We look for a crystal with a volume per atom of 13.91 Å³, within 0.60 Å³, among 11 crystals of space group P6_3mc that contain oxygen. Each candidate is calculated separately with PBE+U, using VASP. The mean atomic mass is already known for each candidate and is listed in the following table.

| candidate | mean atomic mass (u) |
|---|---|
| K6NiO4 | 32 |
| K6FeO4 | 32 |
| Sr3Mn2WO9 | 47 |
| ScMn3CuO8 | 31 |
| MnZnCr3O8 | 31 |
| Ba3Fe2WO9 | 57 |
| Cs3K3MnO4 | 58 |
| Cs3K3FeO4 | 58 |
| Na6FeO4 | 23 |
| Rb6FeO4 | 58 |
| Ni3Cu2SbO8 | 39 |

In earlier results for crystals of space group P6_3mc that contain oxygen, candidates with a higher mean atomic mass have mostly had a larger volume per atom. This is used here to narrow the choice.

Starting with MnZnCr3O8, we obtain 11.16 Å³.

As the result falls short of the target, we turn to a crystal with a higher mean atomic mass, namely Ni3Cu2SbO8 (39 u), which yields 10.84 Å³.

The calculation for Ni3Cu2SbO8 did not follow the rule of thumb, as its result lies further from the target. The mean atomic mass is thus only a rough guide, and the search proceeds. Since the last result is too low, Sr3Mn2WO9 is chosen next for its higher mean atomic mass of 47 u. The calculation gives 13.40 Å³.

The result falls within the tolerance, so this crystal is the one sought, found after three runs.